# Ti2V2Si3Ge (Pm): strain along [100] under uniaxial stress required for a target density

At which strain along [100] under uniaxial stress does the density of Ti2V2Si3Ge (Pm) come to 5.16 g/cm³, within 0.01 g/cm³? This is determined with PBE in VASP. Runs exist for -2.4, -1.2, 0, +1.2 and +2.4 % and for no other setting.

Starting at 0 %, the result is 5.10 g/cm³.

As stretching a crystal usually lowers its density and the result so far is too low, the search moves to -2.4 %, giving 5.16 g/cm³. This meets the target within tolerance, which ends the search.